Using GPAW and PBEsol, we sought the biaxial strain in its plane at which the ionisation energy of Sb2Te3 (single layer) comes to 5.13 eV, with a tolerance of 0.02 eV. The possible settings are 0, +1.5, +3 and +6 %, and no others.

At +6 %, the starting value is 5.31 eV. With the first run at an extreme setting and its value too high, the search can only continue to one side. +1.5 % gives 5.04 eV. A linear estimate from the last two runs puts the target at about +3.0 %, so we run the closest setting, +3 %, and get 5.14 eV. The result is within tolerance, which ends the search after three runs.